We want the strain along [111] under uniaxial stress that brings the transverse strain of InP (zinc blende) to 0.242 %, allowing 0.050 % either way. Calculations with LDA in SIESTA settle this. The settings we can compute are limited to -2, -1, +1 and +2 %.

The first run, at +1 %, gives −0.235 %. With the value too low at this point, the physics helps: a crystal that is stretched in one direction usually shrinks across it. Following that, the next setting is −1 %, which gave 0.241 %. This is close enough to the target of 0.242 %, and the search ends after two runs.